Setting the pressure to match a wanted volume per atom for MgSiN2 (I-42d)

The question here is at which pressure the volume per atom of MgSiN2 (I-42d) reaches 10.66 Å³, within 0.02 Å³. We answer it with SevenNet-l3i5 calculations in SevenNet. Only the following settings are available for runs: 0, 2.5, 5 and 7.5 GPa.

To begin, we calculate at 0 GPa. The result is 10.80 Å³.

So far the value is too high, and pressure lowers the volume per atom. That points to 5 GPa as the next setting, and it gives 10.52 Å³.

From the last two runs, a linear estimate lands at about 2.5 GPa. The closest setting we have is 2.5 GPa. There the value is 10.66 Å³.

The result falls within the tolerance, which completes the search.